**The biaxial strain in the (001) plane that brings FePt3 (P4/mmm) to a chosen volume per atom**

At what biaxial strain in the (001) plane does the volume per atom of FePt3 (P4/mmm) reach 14.83 Å³, within 0.01 Å³? Calculations with CHGNet 0.3.0 in the chgnet package answer the question. The calculations could be run only at 0, +0.75, +1.5 and +2.25 %.

A first run at 0 % returns 14.75 Å³. The value stands too low at this point. Because stretching a crystal usually gives it more volume, the right move is clear. The search goes to +1.5 %. There it finds 14.83 Å³. It lies within the tolerance of the target. No further run is needed.